## Screening crystals of space group P4/mmm that contain tungsten for a given maximum zone-centre phonon frequency without LO shift

Target: maximum zone-centre phonon frequency without LO shift = 399.5 cm⁻¹ ± 30.0 cm⁻¹. Candidates: 10 crystals of space group P4/mmm that contain tungsten. Method: SevenNet-l3i5 in SevenNet, one candidate per run. Known mean nearest-neighbour distance of the candidates (earlier calculations):

```
candidate  mean nearest-neighbour distance (Å)
ZrAl6W                                  2.7372
ZnAlW2                                  2.7379
NbAl5CuW                                2.6830
TaAl5CuW                                2.6724
WMoO6                                   1.9265
Al6WMo                                  2.6951
ReW3O12                                 1.9162
TiAl5CoW                                2.6596
WMoN2                                   2.1799
BaCaW2S6                                2.5735
```

The choice is guided by earlier results for crystals of space group P4/mmm that contain tungsten, in which a larger mean nearest-neighbour distance was mostly accompanied by a lower maximum zone-centre phonon frequency without LO shift.

The first run, on Al6WMo, yields 337.1 cm⁻¹.

Since the value lies below the target, TiAl5CoW is chosen for its smaller mean nearest-neighbour distance of 2.6596 Å. It yields 383.4 cm⁻¹.

With this result the crystal matches the target of 399.5 cm⁻¹ within the tolerance, and the search stops.